We look for the biaxial strain in the (001) plane that brings the strain normal to the plane of GePb5O8 (P-1) to -2.307 %, to within 0.200 %, with r2SCAN+rVV10 calculations run in VASP. The available settings are -2, -1, +1 and +2 %, and no others.

The run at +1 % comes first and returns -1.098 %.

The value so far is too high. Since a crystal that is stretched in a plane usually gets thinner across it, the next setting is +2 %, which gives -2.241 %.

That meets the target -2.307 % within the tolerance. Search complete after two runs.